We now ask at which share of S replaced by Se the lattice parameter c of SnS (Pnma) reaches 4.422 Å, to within 0.003 Å, and we answer this with calculations using rev-vdW-DF2 in VASP 6.6.1. We should keep in mind that runs are possible only at 0, 37.5, 62.5, 87.5 and 100 %.

The first run, at 37.5 %, gives 4.369 Å. That lies below the target. With only one run we do not yet know which way to move, so we add a run at 87.5 %, which yields 4.413 Å. By a linear estimate from the last two runs, the target should lie at about 98 %. The run at 100 %, the nearest setting available, gives 4.420 Å. This meets the target of 4.422 Å within the tolerance, which brings the search to an end.